## Screening nitrogen-doped crystals that contain sulfur for a target substitution energy

Problem: find a crystal among 9 nitrogen-doped crystals that contain sulfur with a substitution energy of 1.95 eV, within 0.10 eV. Method: calculate the substitution energy with PBEsol in Quantum ESPRESSO, candidate by candidate. We begin from earlier calculations, which give the following distance to the site's neighbours for the candidates.

| candidate | crystal structure | defect | mean distance to neighbours (Å) |
|---|---|---|---|
| Zn6Se5S | Cm | N-doped, cell of 24 atoms | 1.951 |
| Ti5S8 | C2/m | N-doped, cell of 26 atoms | 2.038 |
| Li2Fe2CS | P4mm | N-doped, cell of 24 atoms | 1.918 |
| Pb4SeS3 | P4/mmm | N-doped, cell of 32 atoms | 2.729 |
| ZrSO | P2_13 | N-doped, cell of 24 atoms | 2.804 |
| Be3CdSe3S | R3m | N-doped, cell of 32 atoms | 1.658 |
| Sc2ZrAs2S2 | Pmmm | N-doped, cell of 28 atoms | 2.424 |
| MnS | R-3m | N-doped, cell of 28 atoms | 2.035 |
| CdS | zinc blende | N-doped, cell of 32 atoms | 2.161 |

For nitrogen-doped crystals that contain sulfur, earlier results show that distance to the site's neighbours and substitution energy mostly rise together: a larger distance to the site's neighbours usually means a higher substitution energy. The choice follows from this.

Our first choice is N-doped MnS, and its substitution energy is 0.88 eV.

The value falls short of the target, which points to a crystal with a larger distance to the site's neighbours. N-doped Sc2ZrAs2S2 has 2.424 Å, and its calculation gives 1.87 eV.

Its value matches the target of 1.95 eV within the tolerance, and the search stops after two runs.